The question addressed is which pressure gives Cd2TeS (R3m) a lattice parameter a of 4.314 Å to within 0.002 Å. The answer comes from a series of PBEsol calculations in Quantum ESPRESSO. Calculations are limited to a fixed set of settings, namely 0, 0.5, 1 and 1.5 GPa.

The search begins at 0 GPa, where the calculation gives 4.357 Å. The latest result is too high. The next setting is taken from the side indicated by the fact that pressure usually shortens the lattice parameters, so the search proceeds to 1 GPa, where the value is 4.327 Å. The linear estimate from the last two runs is about 1.43 GPa. Taking the nearest available setting, 1.5 GPa, the calculation gives 4.313 Å. Since the result falls inside the tolerance, the search is complete after three runs.

Taken together, the runs described in this section are summarised below in the order in which they were made.

```
pressure (GPa)  a (Å)
0               4.357
1               4.327
1.5             4.313
```